## Choice of strain along [010] under uniaxial stress for a required density in WMo (Pmm2)

The density of WMo (Pmm2) depends on the strain along [010] under uniaxial stress. Target: 14.72 g/cm³, tolerance 0.01 g/cm³. Each run is an EAM calculation in LAMMPS. Results can be obtained only for -2.4, -1.2, 0, +1.2 and +2.4 %.

The first run is at 0 %. It gives 14.65 g/cm³. It is known that stretching a crystal usually lowers its density. The value is too low, so -2.4 % is the next setting. It gives 14.78 g/cm³. A linear estimate puts the target near -1.3 %. The run at -1.2 %, the nearest available, gives 14.72 g/cm³. This is within the tolerance. The search ends after three runs.